This entry searches 12 crystals that contain cobalt for a mean nearest-neighbour distance of 2.26 Å. A deviation of 0.02 Å is accepted. Each candidate is calculated in turn with PBEsol in VASP. Already known for all candidates is the mean atomic mass. It appears in the table.

| candidate | mean atomic mass (u) |
|---|---|
| Fe2CoPt2Ru3 (Pmm2) | 108.0 |
| Co2NiPbO4 (P2/m) | 56.0 |
| LaCoO3 (cubic perovskite) | 49.2 |
| Co2Ag (I4/mcm) | 75.2 |
| MnCoCuPt (Pmmm) | 93.1 |
| MgCoO2 (P3m1) | 28.8 |
| CoPd2PtGe4 (Pm) | 94.7 |
| CoNi2Ru (P3m1) | 69.3 |
| Mn2Co3Pt3 (Pmm2) | 109.0 |
| Mn4Co4CN (P4/mmm) | 48.2 |
| Co3Cu (P-6m2) | 60.1 |
| Al2Co2Ag (R-3m) | 55.9 |

Earlier results for crystals that contain cobalt show a trend. Those with a higher mean atomic mass mostly have a larger mean nearest-neighbour distance. This guides the choice of candidate.

Candidate one is MnCoCuPt. The calculated value is 2.56 Å. The value is too high. The search moves to a lower mean atomic mass. For Co2NiPbO4, with 56.0 u, the result is 1.93 Å. If the last two results are joined by a straight line, the target corresponds to a mean atomic mass of roughly 75.4 u. Among those not yet calculated, Co2Ag (75.2 u) is nearest, and the result is 2.25 Å. This crystal is the one that was looked for.